The question is at which volume per atom the pressure of HgTe (zinc blende) reaches -1.3 GPa, within 0.4 GPa. We answer it with r2SCAN+D3(BJ) calculations in the unnamed code. The available runs are at 27.869, 33.215, 33.88, 34.836, 35.209 and 36.229 Å³ only.

We start at 33.88 Å³ and get 1.3 GPa. The current value is too high, and a smaller volume means a higher pressure. So the next run uses 36.229 Å³. The result is -1.5 GPa. The result matches -1.3 GPa within the tolerance, which ends the search after two runs.